# Matching a required refractive index within crystals that contain cadmium

I am looking for a crystal among 14 crystals that contain cadmium whose refractive index is 1.489, give or take 0.040. Each candidate is calculated separately with PBE in the unnamed code.

For each candidate, the minimum direct gap is known from earlier calculations:

```
candidate   structure  minimum direct gap (eV)
MgCdS2           P3m1                    1.920
Li2CdGeSe4      I-42m                    1.323
CdCO3            R-3c                    3.611
MgCdSe2          P3m1                    1.302
CdF2         fluorite                    3.474
Zn3CdSeS3          Cm                    1.446
CdF2         P4_2/mnm                    2.917
Ga2CdSe4          I-4                    1.342
KCdCO3F         P-6m2                    1.781
CdZnS2          P-4m2                    1.368
CdSnF6            R-3                    3.911
K2CdSiSe4         I-4                    2.002
MgZn2Cd2S5        R3m                    1.518
MgCdSeS          P3m1                    1.379
```

Earlier results for crystals that contain cadmium show that those with a larger minimum direct gap mostly have a lower refractive index. This relation guides the choice among the candidates. The first candidate is CdF2 (fluorite), with a refractive index of 1.691. Above the target, so next comes CdSnF6, whose minimum direct gap is larger at 3.911 eV. It gives 1.498. That settles it: CdSnF6 gives 1.498, which meets the target. Total: two runs.